Aim: the thickness of a film with (001) faces that brings the ionisation energy of LaNbO4 (I4_1/a) to 6.619 eV, within 0.005 eV. Method: PBEsol in SIESTA 5.4.2. My calculations are restricted to the settings 5.9, 8.8, 11.7 and 14.7 Å, so I cannot evaluate any value in between.

The first run, at 8.8 Å, gives 6.698 eV.

The result exceeds the target. To see which way to move, I make a second run at 14.7 Å, which gives 6.713 eV.

The last step went the wrong way, so I go to 5.9 Å, on the other side. It gives 6.621 eV.

That meets the target of 6.619 eV within the tolerance, and the search ends after three runs.

All runs described so far are summarized below in the order in which I carried them out.

```
thickness (Å),ionisation energy (eV)
8.8,6.698
14.7,6.713
5.9,6.621
```